## Selecting from films that contain titanium by density of states near the Fermi level

Calculations with r2SCAN in GPAW were made, one candidate at a time, to find which of 10 films that contain titanium reached a density of states near the Fermi level of 0.189 states/eV per atom, within 0.030 states/eV per atom.

Values of the mean nearest-neighbour distance for all candidates came from earlier calculations and are shown below.

| candidate | crystal structure | film | mean nearest-neighbour distance (Å) |
|---|---|---|---|
| ZrTiSi2Ge2(100) | C2 | 8.7 Å | 2.57 |
| Ti2SiGe(100) | Pmn2_1 | 9.2 Å | 2.50 |
| TiCu2(001) | Cmcm | 4.4 Å | 2.52 |
| TiC(001) | rock salt | 6.4 Å | 2.13 |
| ScTi2(111) | – | 8 Å, Ti at the surface | 3.11 |
| TiCoSiGe(100) | Pmn2_1 | 5.7 Å | 2.38 |
| TiGe2(010) | Fddd | 4.3 Å | 2.61 |
| TiMo(010) | Cmmm | 6.9 Å | 2.67 |
| Ti2Rh2BiAs(110) | – | 8 Å, Bi at the surface | 2.51 |
| Ti2AlCu(110) | Pmmm | 4.6 Å | 2.58 |

For films that contain titanium, a larger mean nearest-neighbour distance had mostly coincided with a higher density of states near the Fermi level in earlier results, so candidates were selected with this in mind.

Starting with TiMo(010), the density of states near the Fermi level was found to be 1.179 states/eV per atom.

To bring the value down, the search moved to a smaller mean nearest-neighbour distance: TiC(001), with 2.13 Å, gave 0.169 states/eV per atom.

This crystal therefore matched the target of 0.189 states/eV per atom, and the search was complete after two runs.